## Tuning the mean nearest-neighbour distance of GaHO2 (Pmn2_1) by biaxial strain in the (001) plane

The target was a mean nearest-neighbour distance of 1.3910 Å for GaHO2 (Pmn2_1), with a tolerance of 0.0008 Å, and the setting to find was the biaxial strain in the (001) plane. All runs used PBEsol in the unnamed plane-wave code. Only the settings -1, 0, +1 and +2 % were available for runs, so I could not check anything in between.

At 0 %, the first result was 1.3797 Å. With the result too low, I used the fact that stretching a crystal usually moves its atoms apart to pick the side of the next step. +2 % gave 1.3907 Å. Since that was close enough to 1.3910 Å, no further runs were needed.